Target: a band gap of 0.199 eV for InCuO2 (R-3m), within 0.002 eV. To get there, the thickness of a film with (11-20) faces is changed and each run is calculated in VASP with PBE. We can set up runs at 5, 6.7, 8.4 and 10.1 Å and at no other setting.

Beginning with 5 Å, the value comes out at 0.328 eV. First run used the outermost setting, and the value was too high. That leaves settings on one side only. Next: 8.4 Å, which gives 0.206 eV.

Continuing past the last setting, 10.1 Å is tried and yields 0.200 eV. Target reached, and the search ends after three runs.